The mean nearest-neighbour distance of Zr5C2N3 (C2/m) was to be brought to 2.296 Å, within 0.002 Å, by choosing the shear strain between [010] and [100]. Each run used PBE in CP2K. Runs were possible only at 0, +1.8, +3.6 and +5.4 %.

Run 1 was made at +5.4 % and gave 2.255 Å. Run 1, at the end of the range, fell short of the target. The search therefore continued on the one remaining side with +3.6 %, which gave 2.272 Å. From a straight line through the last two points, the target lay at about +1.1 %. A run at the nearest available setting, +1.8 %, returned 2.285 Å. A straight line through the two latest runs gave about +0.3 % for the target, so the next run was at 0 %, the closest available. It gave 2.296 Å. Target met at 0 %, with 2.296 Å, after four runs.